We search 12 crystals of space group R3m for a minimum direct gap of 1.359 eV, allowing 0.200 eV. One candidate at a time is calculated with r2SCAN0 in VASP. The structures used here come from an earlier relaxation with PBEsol. The table below lists the mean atomic mass of every candidate, known beforehand.

<table>
<tr><th>candidate</th><th>mean atomic mass (u)</th></tr>
<tr><td>Cd3HgTe4</td><td>131.03</td></tr>
<tr><td>CdHg4Te5</td><td>155.28</td></tr>
<tr><td>CdHgTeSe</td><td>129.89</td></tr>
<tr><td>MgHgTeSe</td><td>107.87</td></tr>
<tr><td>SnPb4Te4Se</td><td>153.69</td></tr>
<tr><td>BaTi2PbO6</td><td>53.63</td></tr>
<tr><td>BaCaTi2O6</td><td>36.91</td></tr>
<tr><td>ZrSiC2</td><td>35.83</td></tr>
<tr><td>BaMgTi2O6</td><td>35.34</td></tr>
<tr><td>ZrTiPb2O6</td><td>64.95</td></tr>
<tr><td>HfSiC2</td><td>57.65</td></tr>
<tr><td>MgPbTeSe</td><td>109.52</td></tr>
</table>

Earlier results hold a useful trend for crystals of space group R3m. Their minimum direct gaps mostly fall as their mean atomic masses rise, so a higher mean atomic mass points to a smaller minimum direct gap, and this guides the choice. We start with BaTi2PbO6 and obtain 4.954 eV. The value exceeds the target. A crystal with a higher mean atomic mass is next, CdHg4Te5 with 155.28 u, and it gives 0.967 eV. Joining the last two results by a straight line gives a mean atomic mass of about 145.29 u. Among those left, SnPb4Te4Se, at 153.69 u, is nearest. Its result is 1.354 eV. That meets the tolerance. The search ends here after three runs.